Calculations at the LDA level in CP2K are used here to find at which number of layers the minimum direct gap of SnSeS (P3m1) equals 0.94 eV, within 0.02 eV. We can run the calculations at 1, 2, 3 and 4 layers, and at no other settings.

The search begins at 3 layers, which gives 1.02 eV. Next comes 2 layers, because the value is too high and one run alone does not tell which way to go. This gives 1.16 eV. Going the other way instead, the run at 4 layers gives 0.95 eV. Here the result falls within the tolerance around the target 0.94 eV, and the search ends.